The question is which of these 9 crystals of space group R3 has a mean nearest-neighbour distance of 2.070 Å, within 0.009 Å. The mean nearest-neighbour distance is calculated with MACE-MPA-0+D3(BJ) in MACE, one candidate at a time. Every candidate has a known mean atomic mass, shown in the following table.

```
candidate  mean atomic mass (u)
GdAl2GaO6                  37.7
RbLiNb2O6                  37.4
ZnCdSn2O6                  51.1
KLiNb2O6                   32.8
NaLiNb2O6                  31.2
ScBi3O6                    76.8
GaInO3                     46.5
TiNiCl6                    39.9
Sc2AlInO6                  32.8
```

For crystals of space group R3, earlier results link a higher mean atomic mass to a larger mean nearest-neighbour distance in most cases. This is used to pick the next candidate.

The search begins with GdAl2GaO6, which gives 1.942 Å.

To bring the value up, the next candidate has a higher mean atomic mass: ZnCdSn2O6 (51.1 u). The result is 2.076 Å.

That matches the target within the tolerance, so the search stops with this crystal.